**Search among crystals of space group C2/m for a given minimum direct gap**

Target: a minimum direct gap of 0.856 eV within 0.100 eV, among 12 crystals of space group C2/m. Each candidate is calculated in turn with r2SCAN+rVV10 in the unnamed plane-wave code.

Known mean atomic mass of each candidate:

```
candidate   mean atomic mass (u)
BiI                       167.94
ZrHfSe4                    97.60
NbAlO4                     30.65
AlWO4                      45.80
As2Se3                     77.35
WMoTe4                    131.70
Lu2Si2O7                   47.10
As2Te3                    106.53
As2S3                      49.20
YNbO4                      40.97
Sc6GaN7                    31.25
ScIn2Cu3O6                 46.77
```

In earlier results for crystals of space group C2/m, mean atomic masses and minimum direct gaps mostly move in opposite directions: a higher mean atomic mass usually means a smaller minimum direct gap. This guides the choice. The first candidate, Lu2Si2O7, gives 5.225 eV. The value is above the target, so the next candidate has a higher mean atomic mass. This is BiI (167.94 u), which gives 0.900 eV. Close enough to 0.856 eV, so this is the crystal sought.